At which biaxial strain in the (010) plane does the density of SiSn (Cm) reach 4.43 g/cm³, within 0.01 g/cm³? PBEsol calculations in GPAW 26.7.0 are used to find out. Runs are available only at -2, -1, 0, +1 and +2 %.

We begin at 0 % and obtain 4.55 g/cm³. The current value is too high, and stretching a crystal usually lowers its density. This points to +2 % as the next setting. It gives 4.43 g/cm³. The search is complete after two runs, since this value is within the tolerance.